At what pressure does the lattice parameter a of TiNbAlRu (F-43m) reach 6.22 Å, within 0.01 Å? Calculations with PBE in VASP 6.6.1 answer this. The choice of settings is fixed. Calculations can be done at 0, 2.5, 5, 7.5 and 10 GPa, and at no other values.

The search begins at 0 GPa, with a result of 6.33 Å. We know that pressure usually shortens the lattice parameters. The current value is too high. This points to 5 GPa as the next setting. The result is 6.27 Å.

A straight line through the last two runs reaches the target near 9.2 GPa. The closest available setting is 10 GPa. It gives 6.22 Å. This is within the tolerance. The search ends.

The table below lists every run described above, in the order in which it was made.

| pressure (GPa) | a (Å) |
|---|---|
| 0 | 6.33 |
| 5 | 6.27 |
| 10 | 6.22 |